The question here is which of 12 crystals of space group P-3m1 has a minimum direct gap of 1.269 eV, within 0.200 eV. We calculate the minimum direct gap for one candidate at a time, using rSCAN in Quantum ESPRESSO 7.5. The crystal structures had been relaxed with r2SCAN before these calculations.

The mean atomic mass is known beforehand for all candidates and is given in the following table.

| candidate | mean atomic mass (u) |
|---|---|
| Cs2PtC2 | 97.0 |
| Cs2PtF6 | 63.9 |
| CsAgCl2 | 77.9 |
| RbAgCl2 | 66.1 |
| KAgCl2 | 54.5 |
| La2S3 | 74.8 |
| K2PtC2 | 59.5 |
| Rb2PtC2 | 78.0 |
| Y2O3 | 45.2 |
| La2SO2 | 68.4 |
| La2O3 | 65.2 |
| CsRbZrF6 | 47.1 |

In crystals of space group P-3m1, as earlier results show, the minimum direct gap mostly decreases as the mean atomic mass becomes higher. This served as our guide in the search.

1. For La2S3, the first candidate, the calculated minimum direct gap is 2.622 eV.
2. To bring the value down, we take CsAgCl2, which has a higher mean atomic mass (77.9 u). This gives 3.148 eV.
3. With CsAgCl2 the value went the wrong way, contrary to the rule of thumb. This shows that the mean atomic mass alone does not decide the result, and the search goes on. Since the value is too high, the next choice is Cs2PtC2, with a higher mean atomic mass of 97.0 u. Its result is 1.383 eV.

This crystal is the one the search was after. Finding it took three runs in total.